Search among crystals that contain copper for a set effective electron mass

There are 12 crystals that contain copper. We need one with an effective electron mass of 0.29 mₑ within 0.01 mₑ. Each candidate is run separately with PBEsol in GPAW 26.7.0.

Earlier calculations give the minimum direct gap of each candidate:

| candidate | minimum direct gap (eV) |
|---|---|
| Ga2Cu2TeS3 (C2) | 0.52 |
| LiCuBrCl (P3m1) | 1.27 |
| SrCu2O2 (I4_1/amd) | 1.74 |
| Cu3PS3 (R3c) | 1.55 |
| ScInCu2S4 (P222_1) | 0.91 |
| Rb2TiCu2S4 (P4_2/mcm) | 1.84 |
| YCuSe2 (P2_1/c) | 0.83 |
| K2CuAsCl6 (Fm-3m) | 1.63 |
| AlCuAs2P2 (C2) | 1.10 |
| Cu2BrCl (P3m1) | 0.48 |
| AlGaCu2Te4 (Pc) | 0.53 |
| AlCuS2 (R-3m) | 1.98 |

For crystals that contain copper, earlier results show a trend: those with a larger minimum direct gap mostly have a larger effective electron mass. The search uses this.

We start with K2CuAsCl6. Result: 0.34 mₑ. The result is above target. We move to a smaller minimum direct gap and pick Cu3PS3 (1.55 eV). Result: 0.44 mₑ. Cu3PS3 breaks the rule of thumb. Its result is further from the target, so the minimum direct gap alone is not enough. The search continues. As the result exceeds the target, the next candidate should have a smaller minimum direct gap. AlCuAs2P2, with 1.10 eV, yields 0.26 mₑ. By a straight line through the last two results, the target lies near 1.18 eV in minimum direct gap. LiCuBrCl is closest at 1.27 eV. It gives 0.30 mₑ. The target was 0.29 mₑ. This crystal meets it, so the search stops.